Finding the strain along [110] under uniaxial stress at which AlCo (CsCl type) has a given density

Find the strain along [110] under uniaxial stress for which the density of AlCo (CsCl type) equals 6.263 g/cm³, within 0.004 g/cm³. The calculations use PBEsol and run in the unnamed code. The allowed settings are 0, +0.75, +1.5 and +2.25 %. We cannot run a calculation at any other setting.

The first run is at 0 %. It gives 6.345 g/cm³. The value so far is too high. We know that stretching a crystal usually lowers its density. So the next setting is +0.75 %, on the side this points to. It gives 6.318 g/cm³. By a linear estimate, the target is reached at about +2.28 %. We take +2.25 %, the nearest setting. The run gives 6.261 g/cm³. This value is close enough to the target of 6.263 g/cm³. The search stops here.